We look for a crystal among 10 crystals that contain nitrogen with a mean nearest-neighbour distance of 2.19 Å. A result within 0.01 Å counts. Each candidate is calculated on its own with LDA in SIESTA 5.4.2.

The table below gives the known mean atomic mass of every candidate.

<table>
<tr><th>candidate</th><th>mean atomic mass (u)</th></tr>
<tr><td>TiMoCN (Cm)</td><td>42.5</td></tr>
<tr><td>Ti2Ru2CN (I-4m2)</td><td>54.0</td></tr>
<tr><td>InAu2N (P4/mmm)</td><td>130.7</td></tr>
<tr><td>HfGeSn2N4 (Cm)</td><td>68.1</td></tr>
<tr><td>TiBPN (P-6m2)</td><td>25.9</td></tr>
<tr><td>Y2AlInN4 (P3m1)</td><td>47.0</td></tr>
<tr><td>LiTi2N3 (Cmcm)</td><td>24.1</td></tr>
<tr><td>GaInAsN (Pc)</td><td>68.4</td></tr>
<tr><td>W4N3 (I4/mmm)</td><td>111.1</td></tr>
<tr><td>ScN (P6_3/mmc)</td><td>29.5</td></tr>
</table>

Among crystals that contain nitrogen, a higher mean atomic mass mostly goes with a larger mean nearest-neighbour distance. This is known from earlier results. It guided my choice. First we calculate TiBPN. It gives 1.89 Å. Since the result is too low, we look for a higher mean atomic mass. InAu2N has 130.7 u. Its result is 2.19 Å. That matches the target of 2.19 Å within the tolerance. The search ends with this crystal.